The question considered here is which of 11 films with (110) faces that contain cadmium has a work function of 3.708 eV, within 0.060 eV. The work function is calculated for one candidate at a time with PBE in VASP 6.6.1.

Previous calculations have established the mean nearest-neighbour distance of all candidates. The values are collected in the table that follows.

```
candidate           crystal structure                     film  mean nearest-neighbour distance (Å)
CdTe(110)                   rock salt                   12.9 Å                               2.9179
Mg3ScCd2(110)                       –   8 Å, Sc at the surface                               2.9995
Na3Y3InCd2Ag3(110)                  –   8 Å, Cd at the surface                               3.0900
ZnCdO2(110)                    P4/mmm                    4.6 Å                               2.1700
Li2Mg2Cd(110)                       –   9 Å, Cd at the surface                               2.9657
CdAg2(110)                       Immm                    9.8 Å                               2.9543
Mn2CdO3(110)                        –   9 Å, Cd at the surface                               2.0959
NaTl3Cd2(110)                       –   8 Å, Cd at the surface                               3.2877
In3Cd2Te5(110)                      –  11 Å, Cd at the surface                               3.0086
CdO(110)                    rock salt                    5.1 Å                               2.3342
Ti2Cd(110)                     I4/mmm                    6.1 Å                               2.8117
```

Earlier results for films with (110) faces that contain cadmium show that those with a larger mean nearest-neighbour distance mostly have a smaller work function. This guides the choice of candidates.

For Mg3ScCd2(110), the first candidate, the calculation yields 3.425 eV.

The value lies below the target. The search therefore turns to Ti2Cd(110), whose mean nearest-neighbour distance of 2.8117 Å is smaller, and obtains 3.749 eV.

The target is reached by Ti2Cd(110), with 3.749 eV. A total of two runs was needed.